In this example we wanted to know at which pressure the band gap of CaGeH2O4 (I-42d) reached 5.09 eV, within 0.02 eV. We answered this with r2SCAN calculations in VASP. We could only run calculations at 0, 3, 6 and 9 GPa, so we limited the search to these settings.

The first run, at 9 GPa, gave 5.31 eV.

We had started at one end of the range, and the result there was already too high. Because no setting lay further out on that side, the search could only continue in the other direction. The next run used 3 GPa and returned 5.10 eV.

That was close enough, and the search ended here.